Target: a lattice parameter a of 3.0261 Å within 0.0300 Å, among 11 crystals of the CsCl type. Each candidate is calculated in turn with LDA in VASP.

The candidates with their known mean atomic mass:

| candidate | mean atomic mass (u) |
|---|---|
| ScZn | 55 |
| LaZn | 102 |
| AsTe | 101 |
| MnRh | 79 |
| TiPd | 77 |
| YZn | 77 |
| ScCo | 52 |
| TlBr | 142 |
| CuI | 95 |
| NaF | 21 |
| YHg | 145 |

Earlier results for crystals of the CsCl type show that a higher mean atomic mass mostly goes with a larger lattice parameter a. This guides the choice of candidates. Starting with TiPd: lattice parameter a 3.1046 Å. Above the target, so a lower mean atomic mass is tried next. ScCo, at 52 u, gives 3.0355 Å. Match found after two runs: this crystal meets 3.0261 Å within tolerance.